**Ionisation energy among films with (11-20) faces**

Among 12 films with (11-20) faces, a crystal with an ionisation energy within 0.050 eV of 5.498 eV is sought. Each candidate is calculated in turn with PBE, using Quantum ESPRESSO 7.5.

Earlier calculations give the band gap for every candidate, as shown in the following table.

```
candidate	crystal structure	film	band gap (eV)
AlIn4As4P(11-20)	R3m	6.4 Å	0.58
GaAl3N4(11-20)	P3m1	4.7 Å	1.75
CaGa2P2(11-20)	P6_3/mmc	3.9 Å	0.68
Al5Ga3B2N10(11-20)	–	8 Å, B at the surface	2.11
Ga2In3Sb2As3(11-20)	R3m	6.6 Å	0.43
ZnTe(11-20)	wurtzite	6.5 Å	2.05
AlN(11-20)	wurtzite	6.3 Å	2.75
ScGaN2(11-20)	P3m1	6.7 Å	1.93
Al2PN(11-20)	R3m	5.2 Å	0.85
SiC(11-20)	P-6m2	9.3 Å	0.73
In4AsP2N(11-20)	R3m	4.1 Å	1.50
LiTaO3(11-20)	R3c	5.2 Å	3.87
```

Since earlier results for films with (11-20) faces mostly pair a larger band gap with a higher ionisation energy, the candidates are chosen accordingly.

We start with AlIn4As4P(11-20), which gives 5.072 eV.

Below the target, the search moves to a larger band gap and takes In4AsP2N(11-20) (1.50 eV). This gives 5.345 eV.

A linear estimate from the last two results places the target near a band gap of 2.02 eV. The closest remaining candidate is ZnTe(11-20), at 2.05 eV, with 5.473 eV.

The crystal matches the target value 5.498 eV within the tolerance, which ends the search.